**Search over strain along [001] under uniaxial stress for a given band gap of KLiTe (P4/nmm)**

The question addressed here is at which strain along [001] under uniaxial stress the band gap of KLiTe (P4/nmm) comes to 4.007 eV, allowing a deviation of 0.005 eV. Calculations with mBJ, run in VASP, are used to answer it. Structural relaxation was done in a separate, earlier step with PBEsol, and the values here were computed on the resulting structures. Because runs are possible only at -1, 0, +1 and +2 %, any setting outside this list lies beyond what the data set can address.

The initial run is made at +2 % and gives 3.939 eV. The search began at one end of the settings, where the result turned out too low. Only one direction was left open after that, and the following run, at +1 %, gave 3.975 eV. A straight line through the last two runs reaches the target at about +0.1 %. The nearest available setting is 0 %, and the run there gives 4.008 eV. This meets the target of 4.007 eV within the tolerance, and the search stopped after three runs in total.

All of the runs discussed so far are collected in the following table, in the order in which they were made.

```
strain (%)  band gap (eV)
2                   3.939
1                   3.975
0                   4.008
```